Volume per atom of AlWO4 (Cmmm) as a function of share of O replaced by S

This search varies the share of O replaced by S for AlWO4 (Cmmm). The target is a volume per atom of 18.960 Å³, give or take 0.090 Å³. The calculations use HSE06 in the unnamed plane-wave code. We can run at 0, 62.5, 87.5 and 100 %. No other settings are possible.

First run: at 0 %, the value is 9.838 Å³. The first run at an extreme setting gave a value that was too low. This leaves settings on one side only. We therefore try 87.5 %. The result is 18.690 Å³. Not far enough yet. Continuing in the same direction to 100 % gives 18.912 Å³. The tolerance is met, so the search ends. It took three runs in total.